Of 14 single layers, we looked for one with an ionisation energy of 7.23 eV to within 0.08 eV, calculating the ionisation energy with PBE0@PBE in GPAW for one candidate at a time. All structures had first been relaxed with r2SCAN+D3(BJ). Earlier calculations had given the band gap for every candidate, as listed below.

| candidate | band gap (eV) |
|---|---|
| La2GeBr2 | 1.39 |
| InSe | 3.03 |
| HfSeS | 2.35 |
| BiSb3Te3Se3 | 1.56 |
| GaSe | 3.59 |
| SbBr3 | 4.57 |
| PbI2 | 3.97 |
| AlSe | 3.01 |
| ZrSn3S8 | 2.50 |
| Bi5SbTe9 | 1.83 |
| Ge2CO2 | 3.86 |
| Pd3P2S8 | 3.71 |
| Hf2Se3S | 2.15 |
| W3MoS8 | 3.07 |

In earlier results for single layers, the ionisation energy was mostly higher when the band gap was larger. The candidates were chosen with this in mind.

The ionisation energy of SbBr3, the first candidate, was 7.82 eV. Too high: the next choice was PbI2, whose band gap was smaller at 3.97 eV. The result was 7.24 eV. With this result the crystal was identified, and the search was complete.